Which of 13 crystals that contain tin has a formation energy of -1.21 eV/atom within 0.10 eV/atom is determined by r2SCAN+rVV10 calculations in the unnamed code, one candidate at a time. The mean atomic mass of each candidate is already known:

\begin{tabular}{lr}
\hline
candidate & mean atomic mass (u) \\
\hline
Sn5PbSe2S4 (Amm2) & 90.58 \\
Ba2GeSnF8 (P4mm) & 51.50 \\
SnS (Pnma) & 75.38 \\
Sn4SeS7 (P3m1) & 64.85 \\
Zn2SiSnO6 (R3) & 37.35 \\
Hf2SiSnO8 (Cmm2) & 52.65 \\
Sr2HfSnO6 (P4/mmm) & 56.84 \\
MgSn3O4 (P4mm) & 55.55 \\
CdSnTe2 (P4mm) & 121.58 \\
ZnCdSn2O4 (P4mm) & 59.90 \\
PtSnS4 (C2/m) & 73.67 \\
SnI2 (R-3m) & 124.17 \\
SiSn3C2 (P3m1) & 68.04 \\
\hline
\end{tabular}

Earlier results for crystals that contain tin show that those with a higher mean atomic mass mostly have a higher formation energy, which guides the choice.

1. The search begins with Sr2HfSnO6, at -3.11 eV/atom.
2. Too low, so we move to a higher mean atomic mass: Sn5PbSe2S4, with 90.58 u, gives -0.50 eV/atom.
3. A straight line through the last two points meets the target at a mean atomic mass of about 81.40 u, so SnS (75.38 u) is next. It gives -0.58 eV/atom.
4. To lower the result, ZnCdSn2O4 is chosen for its lower mean atomic mass of 59.90 u. It gives -1.26 eV/atom.

With the target of -1.21 eV/atom met within tolerance, this crystal ends the search. In total, four runs were made.